**Adjusting pressure to obtain a given density for TiNi2Sn (Heusler)**

The question taken up next concerns TiNi2Sn (Heusler): which pressure gives it a density of 9.215 g/cm³, to within 0.020 g/cm³? It is settled by calculations with LDA in CP2K 2026.2. Calculations are available at 0, 2, 4, 6 and 8 GPa and at no other settings.

Starting at 0 GPa gives a value of 8.870 g/cm³. With the current result too low, the next step follows from the fact that pressure raises the density. That step is 4 GPa, and its value is 9.047 g/cm³.

Drawing a straight line through the two latest points, one expects the target at roughly 7.8 GPa. At 8 GPa, the nearest setting available, the calculation gives 9.213 g/cm³. That is close enough to the target of 9.215 g/cm³, so no further run is needed.